Question: for which pressure is the density of SiSn (I-4m2) equal to 5.803 g/cm³, within 0.020 g/cm³? I settle it with calculations at the PBEsol level in GPAW. Only the following settings can be computed: 0, 2, 4 and 6 GPa.

Starting at 4 GPa, I get 6.092 g/cm³. With the value too high, I use the fact that pressure raises the density and pick 2 GPa next. This gives 5.956 g/cm³.

A linear estimate from the last two runs puts the target at about −0.3 GPa. I use the nearest setting, 0 GPa, and obtain 5.807 g/cm³. This satisfies the tolerance, so no further run is needed.